Goal: find, among 11 crystals of four elements, a crystal whose mean nearest-neighbour distance is 3.20 Å give or take 0.03 Å. Method: PET-MAD-S 1.6, code: UPET 0.3.1, one crystal per run.

Each candidate's mean atomic mass is known in advance and given below.

| candidate | structure | mean atomic mass (u) |
|---|---|---|
| BaMgCl2F2 | Cm | 45.1 |
| Cs2Pb2I3Br3 | Pmm2 | 130.1 |
| GeSb2Te2Se2 | Imm2 | 104.2 |
| Ta2NbV3N6 | P31m | 57.6 |
| HfSiCN | Cm | 58.1 |
| Ga2InSbP2 | P3m1 | 73.0 |
| NiAuPdSn | P3m1 | 120.2 |
| TiNb5C3N3 | Cm | 49.2 |
| MgZn3Se2S2 | P3m1 | 55.3 |
| HfTa2NbC4 | Cm | 85.2 |
| CuPtAsS2 | Cmc2_1 | 79.5 |

A useful guide for crystals of four elements: in earlier results, a higher mean atomic mass mostly came with a larger mean nearest-neighbour distance. We choose candidates with this in mind.

We begin with GeSb2Te2Se2 and obtain 2.70 Å.

Below target, so we go to Cs2Pb2I3Br3, whose mean atomic mass is higher at 130.1 u. Result: 3.22 Å.

The result lies within the tolerance, so this crystal is the one we wanted.